Calculations with PBE, performed in VASP, are used to determine the strain along [001] under uniaxial stress at which RbKH2 (P4/mmm) attains a volume per atom of 25.90 Å³, to within 0.03 Å³. The set of settings at which calculations were possible is limited to -1.2, 0, +1.2 and +2.4 %.

A first run is made at +1.2 %, giving 25.69 Å³.
At this stage the result is too low. It is known that stretching a crystal usually gives it more volume, and the search therefore moves to +2.4 %. This setting gives 25.89 Å³.
This value meets the target of 25.90 Å³ within the tolerance, so no further runs are required.